Question for this entry: at which strain along [100] under uniaxial stress does the volume per atom of Hf2Au (I4/mmm) come to 19.642 Å³ (within 0.007 Å³)? I answer it with PBEsol runs in VASP. Runs are possible at -2.25, -1.5, -0.75 and 0 % and at no other setting.

I started at 0 % and got 19.732 Å³. So far the result is too high. I know that stretching a crystal usually gives it more volume, so the next setting to try was -0.75 %. It gave 19.687 Å³. A straight line through the last two runs reaches the target at about -1.50 %. The nearest setting available is -1.5 %, which gives 19.638 Å³. -1.5 % gives 19.638 Å³ and meets the target of 19.642 Å³. Total: three runs.